Search over biaxial strain in the (0001) plane for a chosen minimum direct gap of WMoTeSe3 (P3m1)

The task is to find the biaxial strain in the (0001) plane at which the minimum direct gap of WMoTeSe3 (P3m1) reaches 1.13 eV, within 0.04 eV. Each run is an r2SCAN calculation in GPAW. The crystal structures were relaxed beforehand with a different method, r2SCAN+D3(BJ). Calculations can be performed at -3.6, -2.4, -1.2 and 0 % only.

The first run, at 0 %, gives 0.85 eV. With the first run at an end of the range and its value too low, only one direction is left to explore. The workflow continues with −1.2 %: 1.02 eV.

The linear estimate from the last two runs is about −2.0 %. The run at −2.4 %, the closest available setting, gives 1.21 eV. Between −2.4 % and −1.2 % the result passes the target of 1.13 eV, but both values stay outside the tolerance and no further setting is available. The best result is 1.21 eV, at −2.4 %. A straight line through the two results reaches the target at about −1.9 %.